Among 9 crystals of space group Pm-3 that contain molybdenum, we search for one with a density of 9.70 g/cm³ within 0.10 g/cm³, calculating each candidate separately with MACE-MPA-0 in MACE 0.3.16.

The mean atomic mass of each candidate is already known and listed below.

| candidate | mean atomic mass (u) |
|---|---|
| AlGaMo6 | 84 |
| AlPtMo6 | 100 |
| CoPtMo6 | 104 |
| CoCuMo6 | 87 |
| PtIrMo6 | 120 |
| AlCoMo6 | 83 |
| RhIrMo6 | 109 |
| Mo6SiAs | 85 |
| CuPtMo6 | 104 |

For crystals of space group Pm-3 that contain molybdenum, a higher mean atomic mass mostly goes with a higher density, as earlier results show. We use this to choose.

The first candidate is PtIrMo6, whose density comes out as 12.90 g/cm³.

To bring the value down, CoCuMo6 is calculated (mean atomic mass 87 u, lower): 9.71 g/cm³.

Since this crystal meets the target, the search is complete after two runs.